## Which of the crystals with the half-Heusler structure has the wanted minimum direct gap

Among 10 crystals with the half-Heusler structure, I looked for one with a minimum direct gap of 0.43 eV to within 0.08 eV, running rSCAN in VASP on one candidate after the other. Earlier calculations already provide the mean nearest-neighbour distance of all candidates:

```
candidate  mean nearest-neighbour distance (Å)
TiRuTe                                    2.64
HfNiSi                                    2.49
TiPtGe                                    2.58
VIrSi                                     2.47
LiZnP                                     2.47
LiMgP                                     2.59
HfPtSi                                    2.62
LiCdP                                     2.64
YPtSb                                     2.85
ZrNF                                      2.24
```

Among crystals with the half-Heusler structure, a larger mean nearest-neighbour distance has mostly gone with a smaller minimum direct gap in earlier results, so the next candidate is chosen accordingly.

1. The search begins with TiPtGe, which gives 1.94 eV.
2. The last result lies above the target. Going to a larger mean nearest-neighbour distance, the choice is YPtSb with 2.85 Å, giving 0.45 eV.

That result is within the tolerance of the target, so this is the crystal the search was after.